Finding the pressure at which PtS (P4_2/mmc) attains a chosen lattice parameter a

This section concerns the pressure needed for the lattice parameter a of PtS (P4_2/mmc) to reach 3.426 Å, within a tolerance of 0.007 Å. I ran PBEsol calculations in SIESTA at successive settings. Calculations can be carried out only at the following settings: 0, 3, 6 and 12 GPa.

The initial calculation at 0 GPa resulted in 3.464 Å. It is known that pressure usually shortens the lattice parameters. As my value so far was too high, I moved to 6 GPa, where the calculation gave 3.392 Å. From a linear estimate through the last two points, the target should lie at roughly 3.2 GPa. I chose 3 GPa as the nearest available setting, which gave 3.426 Å. This is close enough to 3.426 Å to fall within the tolerance, so no further runs were needed.